### Finding the biaxial strain in the (001) plane that gives CsW2O6 (Fd-3m) a chosen density

For CsW2O6 (Fd-3m), the density depends on the biaxial strain in the (001) plane. The search seeks a density of 7.481 g/cm³, within 0.020 g/cm³. The calculations use UPET with PET-MAD-S 1.6. Calculations are available only at -4.5, -3, -1.5 and 0 %.

At −1.5 %, the first result is 7.350 g/cm³. The result so far was too low. Since stretching a crystal usually lowers its density, the next run used −3 %. It gave 7.495 g/cm³. The value is within the tolerance of the target, so the search stopped. An interpolation between the runs places exactly 7.481 g/cm³ at about −2.86 %.